Search over strain along [0001] under uniaxial stress for a given uniaxial stress of K4SeS (R-3m)

The question is which strain along [0001] under uniaxial stress brings the uniaxial stress of K4SeS (R-3m) to 0.196 GPa, with a tolerance of 0.040 GPa. It is answered with PBEsol calculations in VASP 6.6.1. Results can be obtained for -1.6, -0.8, +0.8 and +1.6 %, and for no setting in between or beyond.

A first run at −0.8 % yields −0.176 GPa. The value so far is too low. Since more stretching needs more tensile stress, the next setting is +0.8 %, which gives 0.176 GPa. The result lies close enough to the target of 0.196 GPa, so no further run is needed.